The band gap of SrCaTe2 (P4/mmm) should come to 2.62 eV (tolerance 0.01 eV). The thickness of a film with (110) faces is varied, and each setting is calculated with HSE06@PBE in GPAW 26.7.0. Relaxation of the structures was done separately, with r2SCAN, before the runs listed here. We can set up runs at 9.7, 12.9, 16.2 and 19.4 Å and at no other setting.

The first setting tried is 9.7 Å, which gives 2.74 eV.

With the first run at the end of the range and the result too high, the search can only go one way. 16.2 Å comes next and gives 2.62 eV.

Target reached, and the search ends after two runs.